# Searching among crystals that contain hafnium for a given bulk modulus

Among 12 crystals that contain hafnium, which one has a bulk modulus equal to 158.6 GPa, to within 4.0 GPa? We answer this by calculating the bulk modulus of candidates in turn, using SevenNet-l3i5 in SevenNet 0.13.0.

From earlier calculations, the volume per atom of each candidate is already known, as listed below.

\begin{tabular}{lr}
\hline
candidate & volume per atom (Å³) \\
\hline
Hf2Nb2CrC5 (R3m) & 11.319 \\
Hf3WO8 (Immm) & 12.703 \\
HfTi2C3 (I4/mmm) & 11.118 \\
HfRuSn2O6 (C2/m) & 13.061 \\
Hf3CrN4 (Pm-3m) & 11.162 \\
HfNbAlC (P3m1) & 15.750 \\
HfTi3Si8 (C222) & 14.638 \\
Zr2Hf3C5 (Immm) & 12.824 \\
ScHfN2 (P4/nmm) & 11.560 \\
HfCoSi (half-Heusler) & 16.196 \\
Zr3Hf2NbC3N3 (P31m) & 12.349 \\
Zr2HfCN2 (P3m1) & 12.392 \\
\hline
\end{tabular}

Previous results for crystals that contain hafnium suggest that a larger volume per atom generally accompanies a lower bulk modulus. The choice of candidate is guided by this.

1. The first candidate is Zr3Hf2NbC3N3, whose bulk modulus comes out at 254.8 GPa.
2. To bring the value down, we move to HfNbAlC, whose volume per atom of 15.750 Å³ is larger. Its result is 148.6 GPa.
3. Since the value is too low, we choose HfTi3Si8, with a smaller volume per atom of 14.638 Å³, and obtain 152.5 GPa.
4. A linear estimate from the last two results points to a volume per atom of roughly 12.899 Å³. Among those not yet tried, Zr2Hf3C5 lies nearest with 12.824 Å³, and we obtain 231.8 GPa.
5. Too high, so a larger volume per atom is wanted. We take HfRuSn2O6 (13.061 Å³), which yields 158.0 GPa.

So this is the crystal we were seeking, and no further candidates need be examined.